Target: density of states near the Fermi level of 0.933 states/eV per atom, tolerance 0.030 states/eV per atom. Candidates: 13 crystals that contain titanium. Method: PBEsol. Program: CP2K. Calculations are made one candidate at a time. Structures used in these calculations had been relaxed with LDA.

Each candidate is listed with its mean atomic mass, which does not need to be calculated.

```
candidate           mean atomic mass (u)
TiSi (Pnma)                           38
Zr2Ti3N5 (R-3m)                       40
Ti3V2CN4 (R-3m)                       31
TiSi2 (Fddd)                          35
TiSi (Cmmm)                           38
HfTi2CrN4 (P2/m)                      48
Ti2Cu3Mo (P3m1)                       64
ZrTiN2 (R-3m)                         42
Ti2TaCu3 (P3m1)                       78
TiWCN (P3m1)                          64
Ti5Nb3 (Pm)                           65
Ba2TiNbO6 (P4/mmm)                    51
HfTi4CN4 (R3m)                        44
```

Earlier results for crystals that contain titanium show that those with a higher mean atomic mass mostly have a higher density of states near the Fermi level. This guides the choice of candidates.

For Ti5Nb3, the first crystal calculated, the density of states near the Fermi level comes out as 1.198 states/eV per atom.

The value is too high. Ba2TiNbO6, with its lower mean atomic mass of 51 u, is calculated next and yields 0.207 states/eV per atom.

The value is too low. Ti2Cu3Mo, with its higher mean atomic mass of 64 u, is calculated next and yields 0.942 states/eV per atom.

This crystal meets the criterion, which concludes the search.